Finding the strain along [001] under uniaxial stress that gives Cu3N (ReO3 type) its wanted mean nearest-neighbour distance

Which strain along [001] under uniaxial stress gives Cu3N (ReO3 type) a mean nearest-neighbour distance of 1.9183 Å, within 0.0008 Å, is the question here, and calculations with rev-vdW-DF2 in CP2K settle it. Only the settings -1, -0.5, 0, +0.5 and +1 % enter the calculations, so the answer must come from among them.

Starting at 0 %, we find 1.9201 Å. The current result is too high, and stretching a crystal usually moves its atoms apart. The next run therefore uses -1 % and yields 1.9123 Å. Between -1 % and 0 % the result crosses the target, so we run -0.5 % next. It yields 1.9162 Å. Between the adjacent settings -0.5 % and 0 %, the result passes through 1.9183 Å, but neither setting comes within the tolerance. Of the two, 0 % lies closer, giving 1.9201 Å. Interpolating linearly, the target corresponds to roughly -0.23 %.